I search 10 crystals of space group Cmmm for a band gap of 1.0 eV, within 0.1 eV. Each candidate gets its own LDA (VWN) calculation in FLEUR. Before these calculations, LDA serves to relax the crystal structures. Each candidate's mean atomic mass, already known beforehand, is in the table below.

```
candidate  mean atomic mass (u)
SiGeO4                       27
AgAuSb2                     137
SiPbO4                       50
NbAlO4                       31
TiSiO4                       23
CuAuSb2                     126
SnSiO4                       35
GePbO4                       57
HfV2W3                      139
TiPbO4                       53
```

For crystals of space group Cmmm, earlier results show the band gap mostly falling as the mean atomic mass rises. I use this to pick the next candidate.

My first calculation is for TiPbO4 and gives 0.8 eV.

That is too low, so I take a crystal with a lower mean atomic mass next: SiPbO4, whose mean atomic mass is 50 u. It gives 0.2 eV.

Against the rule of thumb, SiPbO4 takes me further from the target. Clearly more than the mean atomic mass matters. Since the result lies below the target, I pick TiSiO4, whose mean atomic mass is lower at 23 u. It gives 1.0 eV.

So the answer is TiSiO4, with 1.0 eV.